At which biaxial strain in the (0001) plane does the in-plane stress of RhRu5 (P-3m1) come to -7.279 GPa? The answer is found by calculations with PET-OMat-S in UPET. A deviation of up to 1.000 GPa is accepted. Only the settings -2.4, -1.2, +1.2 and +2.4 % are available for runs.

The first run is at +1.2 %. It gives 6.503 GPa. The current value is too high. It is known that more stretching needs more tensile stress. The search therefore moves to -1.2 %, which gives -7.537 GPa. This value lies within the tolerance. The search is complete after two runs. Interpolation gives about -1.16 % as the setting for exactly -7.279 GPa.